### Which of the crystals with the Heusler structure has the wanted longitudinal speed of sound

The aim is a longitudinal speed of sound of 6.718 km/s, within 0.100 km/s, among 8 crystals with the Heusler structure. Each candidate gets its own PBE calculation in VASP. Known volumes per atom of the candidates, taken from earlier calculations:

| candidate | volume per atom (Å³) |
|---|---|
| LiIn2Ru | 17.3 |
| Al2CoIr | 12.8 |
| Li2InPb | 21.2 |
| PrMg2Cd | 24.6 |
| Sc2CuAg | 18.9 |
| MnGaCo2 | 11.7 |
| MnCo2Si | 11.1 |
| Li2LaPb | 22.6 |

Earlier results for crystals with the Heusler structure show that those with a larger volume per atom mostly have a lower longitudinal speed of sound. This guides the choice among the candidates. First candidate: PrMg2Cd, with a longitudinal speed of sound of 3.445 km/s. Since this falls short, a candidate with a smaller volume per atom is chosen: Al2CoIr (12.8 Å³), which returns 5.736 km/s. Too low. Next is MnCo2Si, which has a smaller volume per atom (11.1 Å³), giving 6.995 km/s. The linear estimate from the last two results is a volume per atom of about 11.5 Å³. Of the crystals left, MnGaCo2, at 11.7 Å³, is nearest, and it gives 5.974 km/s. Ending the search at this point. The runs made so far, read together with the search rule, place the volume per atom of the wanted crystal between 11.1 Å³ and 11.7 Å³. No candidate left untried has a volume per atom in that interval. The nearest we came was MnCo2Si's value of 6.995 km/s.